I tried to determine the strain along [100] under uniaxial stress at which Sr2ZrHfN4 (C2/m) reaches a minimum direct gap of 0.75 eV, allowing a deviation of 0.01 eV. All runs were done with PBE in Quantum ESPRESSO 7.5. Before these calculations, I had relaxed the crystal structures with PBEsol. Runs were possible only at 0, +1.5, +3 and +4.5 %, so I had to choose from these values.

My first run, at +4.5 %, gave 0.52 eV. I began with the extreme setting, but the value it gave was too low. All remaining settings lay on one side of it. With +1.5 % I obtained 0.68 eV. From a linear estimate based on the last two runs, the target should be at about +0.2 %. I ran the closest available setting, 0 %, and got 0.75 eV. Since this lies within the tolerance, I took it as the final result and stopped.